The target is a maximum zone-centre phonon frequency without LO shift of 226.4 cm⁻¹ for YSe (rock salt), within 2.0 cm⁻¹. To find the biaxial strain in the (001) plane that gives it, runs with PBEsol in VASP were made. Only the following settings are available for the runs: -3, -2, -1 and 0 %.

A first run at −2 % results in 239.2 cm⁻¹. With the value above the target and only one run so far, a second run at −3 % is needed. It yields 253.0 cm⁻¹. The last two runs, joined by a straight line, point to about −1.1 %. Taking the nearest setting, −1 %, gives 225.9 cm⁻¹. Since the result falls within the tolerance of the target, the search ends.